## Finding the share of Pd replaced by Pt that gives Pd4SiGe3 (I4mm) a chosen volume per atom

Wanted is the share of Pd replaced by Pt at which the volume per atom of Pd4SiGe3 (I4mm) comes to 16.036 Å³, give or take 0.020 Å³. The answer comes from calculations with PBE in VASP. The available settings are limited to 0, 25, 50, 75 and 100 %.

A first calculation at 0 % yields 15.736 Å³.

The first run used a setting at one end of the range. Its value was too low. Only settings on one side remain. The next run uses 25 %. It gives 15.809 Å³.

The last step went the right way, but not far enough. The next run goes further, to 75 %. It gives 15.969 Å³.

By a straight line through the last two results, the target lies at about 96 %. The nearest setting available is 100 %. There the result is 16.050 Å³.

This lies within the tolerance. The search ends after four runs.